Screening crystals that contain titanium for a target formation energy

Which of 17 crystals that contain titanium reaches a formation energy of -0.4086 eV/atom, within 0.1000 eV/atom? Candidates are calculated one after another with r2SCAN in the unnamed plane-wave code. Known mean atomic mass for all candidates is listed below.

```
candidate            mean atomic mass (u)
TiPt2Mo5 (P-4m2)                    114.7
Ba3CaTi4O12 (Im-3m)                  41.8
TiTaSi2 (R-3m)                       71.2
Zr2HfTi2NbN6 (Amm2)                  52.8
Ti2SiPbO6 (P4/mmm)                   42.7
TiW5N6 (P-31m)                       87.6
ZrTi5O6 (P-62m)                      35.5
HfTi2NbN4 (P-6m2)                    52.9
Ti2AlNi2P (R3m)                      45.2
Hf2TiSnO8 (P2)                       54.3
TiPt8 (I4/mmm)                      178.7
Zr2HfTiO8 (Cmm2)                     44.7
Ti4Mo3N7 (C2/m)                      41.2
BaSrHfTiO6 (F-43m)                   54.7
Ti5Ru3 (P4/mmm)                      67.8
TiTaAl2 (Pmmm)                       70.7
HfTiN2 (P4/mmm)                      63.6
```

For crystals that contain titanium, earlier results link a higher mean atomic mass to a higher formation energy in most cases. This trend guides which candidate comes next.

The first candidate is Ti4Mo3N7, with a formation energy of -1.2701 eV/atom. Ti5Ru3 follows, chosen for its higher mean atomic mass of 67.8 u. Result: -0.6489 eV/atom. A straight line through the last two results puts the target at a mean atomic mass of about 78.1 u. Closest among those left is TiTaSi2 (71.2 u), which gives -0.2793 eV/atom. The result is above target. Next is TiTaAl2, with a lower mean atomic mass of 70.7 u, giving -0.3750 eV/atom. That meets the target within the tolerance. This crystal is the one sought, and the search ends here.